The exercise asked which of 9 films with (11-20) faces had an ionisation energy of 5.687 eV, within 0.060 eV. The ionisation energy was calculated with PBE in CP2K, one candidate at a time. The calculations started from structures that had been relaxed with PBEsol.

Before the search, we gathered the band gap of each candidate from earlier calculations:

\begin{tabular}{lrrr}
\hline
candidate & crystal structure & film & band gap (eV) \\
\hline
GaAlAs2(11-20) & P3m1 & 6.0 Å & 0.879 \\
SiGe2(11-20) & P3m1 & 5.9 Å, H-capped & 1.502 \\
CdPb3Te4(11-20) & R-3m & 11.2 Å & 0.560 \\
VAlC2(11-20) & R3m & 8.1 Å & 0.658 \\
LiCrPBr(11-20) & P3m1 & 5.3 Å & 0.363 \\
ZnSiN2(11-20) & R3m & 6.1 Å & 1.531 \\
MnCdTeSe(11-20) & R3m & 4.4 Å & 0.848 \\
SrAl2InSb(11-20) & P3m1 & 4.5 Å & 0.545 \\
BaAlSiH(11-20) & P3m1 & 10.8 Å & 0.450 \\
\hline
\end{tabular}

Among films with (11-20) faces, earlier results showed that the ionisation energy was mostly higher where the band gap was larger. The search followed this trend. We began with SiGe2(11-20) and obtained 4.658 eV. Since the value was below the target, the search moved to a larger band gap with ZnSiN2(11-20), at 1.531 eV, which gave 5.698 eV. This crystal met the target within the tolerance, and the search ended after two runs.